Below, the strain along [11-20] under uniaxial stress is varied for GaSe (P6_3mc) until its band gap lies within 0.007 eV of 1.338 eV. The calculations were done in VASP 6.6.1 with r2SCAN+D3(BJ). Calculations are available only at the following settings: -0.5, 0, +0.5 and +1 %.

The first run, at +0.5 %, gives 1.379 eV. Too high. Since one point says nothing about the direction, we make a second run at −0.5 %, which gives 1.473 eV. A straight line through the two latest points meets the target at roughly +0.94 %, so the next run is at the nearest available setting, +1 %. It yields 1.335 eV. This is within the tolerance, so the search stops here.